Target: a lattice parameter a of 5.402 Å for Al4PN3 (Pm), within 0.009 Å. To get there, the share of Al replaced by Ga is changed and each run is calculated in VASP 6.6.1 with PBEsol. Runs can be done only at 0, 25, 50, 75 and 100 %.

Beginning with 75 %, the value comes out at 5.447 Å. Since the value is too high and the trend is unknown, a test run follows at 25 %: 5.361 Å. The last two runs, joined by a straight line, put the target near 49 %. Next is 50 %, the nearest available, with 5.397 Å. Close enough to 5.402 Å. Stopped after three runs.